Screening of crystals of space group P-6m2 for a target effective electron mass

The target is an effective electron mass of 0.469 mₑ, with a tolerance of 0.030 mₑ, and the candidates are 10 crystals of space group P-6m2. Their effective electron mass is calculated individually with rev-vdW-DF2 in Quantum ESPRESSO. The minimum direct gap of each candidate is known from earlier calculations and is listed in the following table.

```
candidate	minimum direct gap (eV)
AlGa2BN4	1.483
W2Te3Se	0.572
WMo3S8	1.532
WMo3Se8	1.309
AlGaB2N4	1.829
BN	4.453
WMo3O8	1.306
B6PN5	0.421
WMoS4	1.520
B6AsN5	0.457
```

Among crystals of space group P-6m2, a larger minimum direct gap has mostly gone with a larger effective electron mass in earlier results, and the choice is made accordingly. The search begins with B6PN5. Its effective electron mass is 0.090 mₑ. Too low a result calls for a larger minimum direct gap. The candidate AlGaB2N4, at 1.829 eV, gives 0.772 mₑ. Joining the two most recent results by a straight line indicates a minimum direct gap of about 1.203 eV. Among those left, WMo3O8 (1.306 eV) lies nearest and gives 0.652 mₑ. A straight line through the two latest results reaches the target at a minimum direct gap near 0.508 eV. With 0.457 eV, B6AsN5 is the nearest remaining candidate and gives 0.092 mₑ. Being below the target, the result points to a crystal with a larger minimum direct gap. For W2Te3Se, with 0.572 eV, the calculation gives 0.459 mₑ. With this result the search among the crystals is complete, after five runs.